### Finding the biaxial strain in the (0001) plane that gives NbWTe2S2 (P-6m2) a chosen density of states near the Fermi level

Which biaxial strain in the (0001) plane gives NbWTe2S2 (P-6m2) a density of states near the Fermi level of 0.610 states/eV per atom? The tolerance is 0.006 states/eV per atom. Runs with rev-vdW-DF2 in VASP settle this. Runs are available only at the following settings: -3.6, -2.4, -1.2 and 0 %.

The search starts at 0 %. The value there is 0.697 states/eV per atom. The first setting tried was the outermost one available. The value it produced was too high. Only one direction is left open. The next run uses -1.2 % and returns 0.659 states/eV per atom. The last two runs define a straight line. It meets the target at about -2.7 %. At -2.4 %, the nearest setting, the value is 0.613 states/eV per atom. The target is met at -2.4 %. The value there is 0.613 states/eV per atom. The search used three runs.